### Finding the pressure that gives Fe2Co2N (P4/mmm) its target maximum atomic spin moment

We look for the pressure that gives Fe2Co2N (P4/mmm) a maximum atomic spin moment of 2.289 μB, to within 0.005 μB, using PBE in VASP. We can run the calculations only at 0, 2.5, 5, 7.5 and 10 GPa.

We begin with 0 GPa, which yields 2.370 μB.

At the extreme setting tried first, the value is too high, so only one direction is open. The next run takes 2.5 GPa and returns 2.345 μB.

We fit a straight line to the last two runs, which hits the target near 8.1 GPa. The run at 7.5 GPa, closest to that, gives 2.291 μB.

This meets the target of 2.289 μB, so no further runs are needed.